**Screening crystals with the fluorite structure for a set value of bulk modulus**

The goal is a crystal with a bulk modulus of 68.2 GPa, within 8.0 GPa, from among 13 crystals with the fluorite structure. Each candidate is computed separately using MACE-MPA-0 in MACE 0.3.16.

The mean nearest-neighbour distance of each candidate is known from earlier calculations and is listed below.

| candidate | mean nearest-neighbour distance (Å) |
|---|---|
| SrCl2 | 3.044 |
| SrI2 | 3.486 |
| CdF2 | 2.378 |
| PtSn2 | 2.840 |
| NbH2 | 1.971 |
| MgF2 | 2.152 |
| PbF2 | 2.603 |
| AuSn2 | 2.946 |
| TiO2 | 2.092 |
| ZrO2 | 2.233 |
| HfO2 | 2.197 |
| NbO2 | 2.188 |
| ZrS2 | 2.712 |

Previous results for crystals with the fluorite structure relate the two properties. Those with a larger mean nearest-neighbour distance mostly have a lower bulk modulus, and this directs the choice. The first candidate is NbH2. Its bulk modulus comes out as 231.0 GPa. To bring the value down, a candidate with a larger mean nearest-neighbour distance is taken: PtSn2, at 2.840 Å. The result is 83.6 GPa. Joining the last two results by a straight line gives a mean nearest-neighbour distance of about 2.931 Å for the target. AuSn2, whose mean nearest-neighbour distance is 2.946 Å, is the nearest remaining choice and gives 67.9 GPa. This crystal is the one sought, and the search ends.